## Search over biaxial strain in the (110) plane for a target band gap of ScAlN2 (P4/mmm)

Calculations with G0W0@PBEsol in VASP are used to find the biaxial strain in the (110) plane at which the band gap of ScAlN2 (P4/mmm) comes to 1.846 eV, within 0.002 eV. The crystal structures had been relaxed with PBEsol before these calculations were made. The runs are limited to -1.6, -0.8, 0, +0.8 and +1.6 %, and no other settings can be calculated.

A first run was made at +1.6 %, giving 1.855 eV. The first run used an extreme setting and gave too high a value. The search can therefore proceed in one direction only, and 0 % is selected next. The result is 1.845 eV. The value is accepted, since it falls within the tolerance of the target. The search ends after two runs.